**Density of Ta4VWC6 (P3m1) as a function of biaxial strain in the (0001) plane**

Calculations with PBE in GPAW are used to find the biaxial strain in the (0001) plane that brings the density of Ta4VWC6 (P3m1) to 13.76 g/cm³ within 0.04 g/cm³. Calculations are available only at the following settings: -3.6, -2.4, -1.2 and 0 %.

At 0 %, the initial run gives 13.26 g/cm³. At this stage the result is too low. It is known that stretching a crystal usually lowers its density. The search therefore moves to −1.2 %, where the value is 13.46 g/cm³. As the last step was in the right direction but too small, the setting is advanced to −3.6 %. The result is 13.85 g/cm³. The target lies between the results at −3.6 % and −1.2 %, so the next run is made at −2.4 %, between the two. It gives 13.65 g/cm³. The search ends without a setting that satisfies the tolerance. Between the adjacent settings −3.6 % and −2.4 % the result crosses 13.76 g/cm³, but neither value is close enough. Of the two, −3.6 % comes closest with 13.85 g/cm³. Interpolating linearly, the target would be reached at about −3.1 %.